## Finding the biaxial strain in the (010) plane that gives NiPdGe2 (Pmn2_1) a wanted mean nearest-neighbour distance

We want the mean nearest-neighbour distance of NiPdGe2 (Pmn2_1) to come to 2.442 Å, within 0.001 Å, by changing the biaxial strain in the (010) plane. Calculations with MACE-MPA-0 in MACE show when it does. Only the settings -2.4, -1.6, -0.8 and 0 % are available for runs.

At -2.4 %, the first result is 2.424 Å. The current value is too low. Since stretching a crystal usually moves its atoms apart, we choose -1.6 %, and the result is 2.429 Å. A straight line through the last two runs reaches the target at about +0.48 %. The nearest available setting is 0 %, which gives 2.442 Å. This meets the target within the tolerance, and the search ends.